Selection of crystals that contain magnesium by density

This memo describes a search among 15 crystals that contain magnesium for one with a density of 4.626 g/cm³, within 0.100 g/cm³. Candidates are calculated one by one with LDA in CP2K 2026.2. The table below lists the known mean atomic mass for each candidate.

| candidate | mean atomic mass (u) |
|---|---|
| Mg2PCl (P-6m2) | 28.76 |
| MgCd3HgS5 (R3m) | 72.24 |
| MgCuPBr (R3m) | 49.68 |
| Mg3ZnO4 (P4mm) | 25.29 |
| MgZn3Se4 (R3m) | 67.04 |
| CsKMgSe2 (P-4m2) | 70.85 |
| MgCN2 (R-3m) | 16.08 |
| Mg2ZnS3 (I-4m2) | 35.03 |
| MgZn2CdSeS3 (Cm) | 55.33 |
| MgSiSe3 (R-3) | 57.86 |
| MgHgTeSe (P4/mmm) | 107.87 |
| MgCdSe2 (R-3m) | 73.66 |
| Mg3ZnF8 (Pmmm) | 24.19 |
| Mg2AsBr (R-3m) | 50.86 |
| MgSiAs2 (I-42d) | 50.56 |

Within crystals that contain magnesium, earlier results show a higher density for most of those with a higher mean atomic mass. This serves as a guide in choosing among the candidates.

1. The first candidate is MgHgTeSe, whose density comes out as 7.423 g/cm³.
2. The result lies above the target, so MgSiSe3 is taken next because of its lower mean atomic mass of 57.86 u. It gives 4.618 g/cm³.

The search is therefore complete, with this crystal as the result after two runs.